Calculations with PBEsol in the unnamed plane-wave code are used to find the strain along [010] under uniaxial stress at which the uniaxial stress of Al4Ga4As5P3 (Pm) equals -1.068 GPa within 0.200 GPa. The available settings are -1.6, -0.8, +0.8 and +1.6 %. No other setting can be run.

A first run at +0.8 % yields 0.922 GPa. It is known that more stretching needs more tensile stress. Because the current value is too high, the next run used -1.6 % and obtained -1.961 GPa. A straight line through the last two runs reaches the target at about -0.86 %. The nearest available setting, -0.8 %, gives -0.963 GPa. Since the result is within the tolerance, the search ends.